# Matching a target volume per atom in FeCo (CsCl type) by varying the strain along [111] under uniaxial stress

For FeCo (CsCl type), the aim is a volume per atom of 11.037 Å³ within 0.010 Å³. The strain along [111] under uniaxial stress is varied, and each setting is calculated with PBEsol in VASP 6.6.1. The calculations are restricted to the following settings: 0, +1, +2 and +3 %.

We begin at 0 %, which yields 10.944 Å³. With the value too low, the choice of the next setting follows from the fact that stretching a crystal usually gives it more volume. Accordingly, +1 % is tried next, and it yields 11.003 Å³. From a straight line through the latest two values, the target falls at roughly +1.6 %. Running the nearest setting, +2 %, gives 11.064 Å³. No available setting meets the tolerance. The neighbouring settings +1 % and +2 % give results on either side of the target of 11.037 Å³, but neither is close enough. The closer of the two is +2 %, at 11.064 Å³. A straight line between the two results reaches the target at about +1.6 %.